At what biaxial strain in the (010) plane does Zr6CN5 (C2/m) reach a volume per atom of 12.29 Å³, within 0.02 Å³? I addressed this with a series of PBE calculations in VASP. Calculations can be carried out only at the following settings: 0, +0.5, +1 and +1.5 %.

My first run used +1.5 % and gave a value of 12.59 Å³. Given that stretching a crystal usually gives it more volume, and that the value so far was too high, the appropriate next setting was +1 %. At this setting I found 12.49 Å³. From a linear estimate through the last two points, the target should lie at roughly 0.00 %. I chose 0 % as the nearest available setting, which gave 12.29 Å³. This is close enough to 12.29 Å³ to fall within the tolerance, so no further runs were needed.

The complete sequence of runs described above is listed in the following table.

| strain (%) | volume per atom (Å³) |
|---|---|
| 1.5 | 12.59 |
| 1 | 12.49 |
| 0 | 12.29 |